Target: a mean nearest-neighbour distance of 2.8072 Å ± 0.0050 Å for CdTe (wurtzite). Setting varied: pressure. Method: r2SCAN, run in VASP. Only the settings 0, 1.5, 3, 4.5 and 6 GPa are available for runs.

At 4.5 GPa the first run gives 2.7560 Å. The result so far is too low. As pressure usually brings the atoms closer together, the search moves to 3 GPa, which yields 2.7801 Å. A straight line through the last two runs reaches the target at about 1.3 GPa. The nearest available setting is 1.5 GPa, which gives 2.8076 Å. The target 2.8072 Å is met within the tolerance, and the search ends.